# Finding a wanted formation energy among crystals of four elements

The search covers 16 crystals of four elements, with the goal of a formation energy of -1.894 eV/atom to within 0.100 eV/atom. Candidates are calculated one by one with PBEsol as implemented in VASP. Values of the volume per atom for the candidates are known from earlier calculations and are collected below.

| candidate | volume per atom (Å³) |
|---|---|
| Li4In2SbAs (Pmma) | 18.580 |
| ZrAgTeSe (R3m) | 22.798 |
| AlGa7As6N2 (R3) | 17.890 |
| LaLuAl2O6 (Imm2) | 10.409 |
| Zn3Hg3Te5Se (P31m) | 30.190 |
| BaZrFe2O6 (P4/mmm) | 10.656 |
| GaIn3As2P2 (Pmm2) | 25.352 |
| LiLaAg4Ge4 (P4mm) | 20.143 |
| BaPd2TeC (P4mm) | 20.599 |
| Ga6SbAs2P3 (P3m1) | 22.270 |
| LaNbSn2O6 (R-3) | 14.918 |
| Li6PBrO5 (F-43m) | 10.886 |
| La2MgTiO6 (P4/mmm) | 11.802 |
| MgSnPbTe3 (P3m1) | 30.220 |
| LaAl2BiO6 (P4/nbm) | 10.731 |
| Li2GaInO4 (P2/m) | 9.897 |

The choice is guided by earlier results for crystals of four elements, in which a larger volume per atom was mostly accompanied by a higher formation energy. For the first candidate, Li4In2SbAs, the calculated formation energy is -0.358 eV/atom. This is too high, so the next candidate should have a smaller volume per atom: Li2GaInO4, with 9.897 Å³. It gives -1.907 eV/atom. This crystal meets the target of -1.894 eV/atom within the tolerance, and the search ends after two runs.